### A target band gap among crystals that contain indium

Which of 11 crystals that contain indium reaches a band gap of 3.393 eV, within 0.200 eV? We answer by computing candidates in turn with HSE06 in VASP 6.6.1. We used structures relaxed previously with PBE. The table below lists the known mean atomic mass of each candidate.

```
candidate    structure  mean atomic mass (u)
YScAlInO6           R3                 37.17
VIn2CS           P-6m2                 64.93
ScInPN            P3m1                 51.19
Sc4AlInN6         Cmmm                 33.81
Y2GaInN4            Cm                 52.30
Al5InN6           C2/m                 27.81
Ga2InBiO6           R3                 55.92
In2SbP            P3m1                 95.59
Y4Sc2GaInN8         Pm                 46.38
AlGaIn2As4        Pmm2                 78.25
AlGa3In4O12         R3                 44.37
```

In earlier results for crystals that contain indium, a higher mean atomic mass usually accompanies a smaller band gap. Candidates are chosen with this in mind.

1. We compute ScInPN first and obtain 1.518 eV.
2. The result undershoots. A lower mean atomic mass should help, so we take Al5InN6 (27.81 u). It returns 4.589 eV.
3. We draw a straight line through the last two results. It places the target near a mean atomic mass of 36.92 u. The nearest remaining candidate, YScAlInO6 at 37.17 u, gives 5.341 eV.
4. YScAlInO6 does not follow the trend. Its result moves away from the target, so the mean atomic mass is not the sole guide. The search goes on. Since the value is above the target, we try Y4Sc2GaInN8, with a higher mean atomic mass of 46.38 u. This gives 1.754 eV.
5. The last two results define a straight line. It meets the target at a mean atomic mass of roughly 42.17 u. We take AlGa3In4O12 (44.37 u), the nearest candidate left, and obtain 3.348 eV.

This lies within the tolerance, so this crystal is the one looked for.